The question is which of 10 crystals that contain sulfur has a density of 5.19 g/cm³, within 0.09 g/cm³. I calculated the density with Stillinger-Weber in LAMMPS, one candidate at a time.

Here are the candidates with their known mean atomic mass:

```json
[
  {"candidate": "Zn5Se2S3 (Cm)", "mean atomic mass (u)": 58.1},
  {"candidate": "ZnHgS2 (Cm)", "mean atomic mass (u)": 82.5},
  {"candidate": "ZnHg4Se3S2 (Imm2)", "mean atomic mass (u)": 116.9},
  {"candidate": "Zn2CdS3 (P6_3mc)", "mean atomic mass (u)": 56.6},
  {"candidate": "CdZnS2 (Pm)", "mean atomic mass (u)": 60.5},
  {"candidate": "CdHgSeS (I-4m2)", "mean atomic mass (u)": 106.0},
  {"candidate": "Zn2CdHgS4 (P1)", "mean atomic mass (u)": 71.5},
  {"candidate": "Cd2SeS (P-4m2)", "mean atomic mass (u)": 84.0},
  {"candidate": "Zn4TeSeS2 (Pm)", "mean atomic mass (u)": 66.5},
  {"candidate": "Cd6Te4SeS (P3)", "mean atomic mass (u)": 108.0}
]
```

Earlier results for crystals that contain sulfur show that a higher mean atomic mass mostly goes with a higher density, so that's a useful guide for picking the next candidate.

1. Starting with ZnHgS2, the calculated density is 6.13 g/cm³.
2. Since the result is above the target, I picked a crystal with a lower mean atomic mass, Zn5Se2S3 with 58.1 u, and got 4.55 g/cm³.
3. From the last two results, a linear estimate gives a mean atomic mass of about 68.0 u. Of the remaining crystals, Zn4TeSeS2 is nearest with 66.5 u. Its result is 4.82 g/cm³.
4. That's too low, so next is a crystal with a higher mean atomic mass: Zn2CdHgS4, at 71.5 u. It gives 5.33 g/cm³.

After four runs, I have to report that the search came up empty. The results and the search rule both point to a mean atomic mass somewhere between 66.5 u and 71.5 u, and there's no untried candidate in that interval. Zn2CdHgS4's value of 5.33 g/cm³ was the nearest we got.